The task is to find, among 12 crystals of space group Cc that contain sulfur, a crystal with a band gap of 0.74 eV, within 0.10 eV. Candidates are calculated one after another with PBEsol in Quantum ESPRESSO. The following table gives the formation energy of the candidates, as obtained in earlier calculations.

```
candidate,formation energy (eV/atom)
ZnSiS3,-0.675
Hg2SeS,-0.177
LiAgCS3,-0.209
Ag2GeS3,-0.235
Zn4SnS6,-0.520
AlCuSeS,-0.714
Zn4GeS6,-0.604
LiNbSO2,-1.989
Cu2SnS3,-0.371
Cu2GeS3,-0.371
MgAg2GeTeS3,-0.438
Ba2SO,-2.242
```

Earlier results for crystals of space group Cc that contain sulfur show that those with a higher formation energy mostly have a smaller band gap. This guides the choice of the next candidate. We begin with Cu2SnS3, which gives 0.00 eV. The value is below the target, which points to a lower formation energy. Accordingly, AlCuSeS (formation energy −0.714 eV/atom) is calculated and gives 1.27 eV. From the last two results, a linear estimate places the target near a formation energy of −0.571 eV/atom. Zn4GeS6, with −0.604 eV/atom, is the nearest candidate left and gives 1.25 eV. Since the value lies above the target, MgAg2GeTeS3 follows, with its higher formation energy of −0.438 eV/atom. It yields 0.69 eV. Since this is within the tolerance, this crystal is the one that was looked for.